This section looks for the biaxial strain in the (0001) plane that brings the density of TiVN2 (R-3m) to 5.96 g/cm³ within 0.01 g/cm³. Each run is an r2SCAN calculation in VASP 6.6.1. The available settings are -2.25, -1.5, -0.75 and 0 %. Nothing in between can be computed.

The first setting is 0 %, which gives 5.80 g/cm³. A value that is too low has to be corrected, and because stretching a crystal usually lowers its density, the correction means going to -0.75 %. That run gives 5.85 g/cm³. From the last two runs, a linear estimate puts the target at roughly -2.40 %. We run at -2.25 %, as close as we can get, and obtain 5.96 g/cm³. That is close enough to 5.96 g/cm³, and the search ends after three runs.